Which of 10 crystals of space group Cm that contain sulfur has a bulk modulus within 0.5 GPa of 60.5 GPa? Candidates are calculated one by one with r2SCAN in the unnamed plane-wave code. Earlier calculations give the mean nearest-neighbour distance for every candidate, as shown in the following table.

```
candidate      mean nearest-neighbour distance (Å)
Cu2HgSnTeSeS2                                 2.42
Hg4Se3S                                       2.63
ZnHg2Te2S                                     2.52
Hg2SeS                                        2.60
Sn4TeSe2S5                                    2.63
ZnCd3Te2SeS                                   2.54
CdAg2PbTeS3                                   2.57
Hg4SeS3                                       2.57
ZnGaCuS3                                      2.28
CdCu2PbTeS3                                   2.41
```

The candidates are crystals of space group Cm that contain sulfur. For such crystals of space group Cm that contain sulfur, earlier results link a larger mean nearest-neighbour distance with a lower bulk modulus in most cases. The choice relies on this link.

The first calculation, for CdAg2PbTeS3, yields a bulk modulus of 48.5 GPa. Since the value is below the target, a crystal with a smaller mean nearest-neighbour distance is chosen next. This is Cu2HgSnTeSeS2 (2.42 Å), which gives 60.7 GPa. This crystal is the one that was looked for, and the search ends here.